### Finding the strain along [001] under uniaxial stress that gives Zr2HfN3 (Cm) the wanted density

Question: which strain along [001] under uniaxial stress brings the density of Zr2HfN3 (Cm) to 9.46 g/cm³, within 0.01 g/cm³? We use PBEsol calculations in the unnamed code to find out. You can run the calculation at -1.2, 0, +1.2 and +2.4 %, but at no other setting.

At 0 %, the first run gives 9.56 g/cm³.

With +2.4 % we get 9.46 g/cm³. We chose this setting because the last value was too high and stretching a crystal usually lowers its density. The result is within the tolerance. The search is done.